### Density of Mg2Zn3O5 (Imm2) as a function of biaxial strain in the (010) plane

For Mg2Zn3O5 (Imm2), the aim is a density of 4.421 g/cm³ within 0.009 g/cm³, reached by varying the biaxial strain in the (010) plane. The runs use PBEsol in VASP. Calculations are available only at the settings 0, +1.2, +2.4 and +3.6 %.

The first run, at +3.6 %, gives 4.363 g/cm³. The value obtained so far is too low. Since stretching a crystal usually lowers its density, the next run uses +1.2 %, which gives 4.489 g/cm³. By a linear estimate through the last two points, the target lies at about +2.5 %. The next run therefore uses +2.4 % and gives 4.427 g/cm³. The target of 4.421 g/cm³ is thereby met within the tolerance, and the search ends after three runs.

The following table gives all runs in the order in which they were carried out.

| strain (%) | density (g/cm³) |
|---|---|
| 3.6 | 4.363 |
| 1.2 | 4.489 |
| 2.4 | 4.427 |